Mean nearest-neighbour distance screening of crystals that contain gold

Among 12 crystals that contain gold, we look for one whose mean nearest-neighbour distance equals 2.64 Å within 0.01 Å. The unnamed code calculates the mean nearest-neighbour distance at the r2SCAN level for one candidate at a time.

The mean atomic mass is known beforehand for each candidate:

\begin{tabular}{lr}
\hline
candidate & mean atomic mass (u) \\
\hline
ZrAu7Pt (Imm2) & 185.0 \\
Y2Au2SO3 (Pm) & 81.5 \\
Ag2Au (R-3m) & 137.6 \\
Al3Au (P6\_3/mmc) & 69.5 \\
AgAu2Sn (P4/mmm) & 155.1 \\
Au3Pd (I4/mmm) & 174.3 \\
Ag3Au (Cu3Au type) & 130.1 \\
Au3Pt (Cu3Au type) & 196.5 \\
Ag3Au (I4/mmm) & 130.1 \\
In4NiAu (P4/mmm) & 119.2 \\
Ni2AuPdSn2 (P4/nmm) & 109.7 \\
InAu4Sn2Sb (I4/mmm) & 157.7 \\
\hline
\end{tabular}

Earlier results show a trend within crystals that contain gold. A higher mean atomic mass mostly comes with a larger mean nearest-neighbour distance, which points to the next candidate.

We start with Au3Pt, which gives 2.88 Å.

The result exceeds the target. We move to a lower mean atomic mass and take AgAu2Sn (155.1 u), which yields 2.85 Å.

That is too high, so the next candidate has a lower mean atomic mass: In4NiAu, at 119.2 u. It gives 2.71 Å.

The linear estimate from the last two results points to a mean atomic mass near 101.3 u. We take Ni2AuPdSn2 (109.7 u), the nearest of those left, and get 2.66 Å.

Above target. Next comes Y2Au2SO3, with a lower mean atomic mass (81.5 u), and the result is 2.12 Å.

After five runs, the search stops with no hit. The rule that guides it points to a mean atomic mass from 81.5 u to 109.7 u, and the remaining candidates all lie outside that window. Ni2AuPdSn2 comes closest, with 2.66 Å.